# Finding the strain along [001] under uniaxial stress at which BaSrZr2O6 (P4/mmm) reaches a target density

I search for the strain along [001] under uniaxial stress that brings the density of BaSrZr2O6 (P4/mmm) to 5.76 g/cm³ ± 0.01 g/cm³, calculating with PBEsol in GPAW 26.7.0. The settings I can compute are limited to 0, +0.8, +1.6 and +2.4 %.

Starting at 0 %, I get 5.84 g/cm³. The value so far is too high. Since stretching a crystal usually lowers its density, I moved to +0.8 %, which gives 5.81 g/cm³. The linear estimate from the last two runs is about +2.13 %. I run the closest setting, +2.4 %, and get 5.75 g/cm³. This result lies within the tolerance of the target, and I stop after three runs.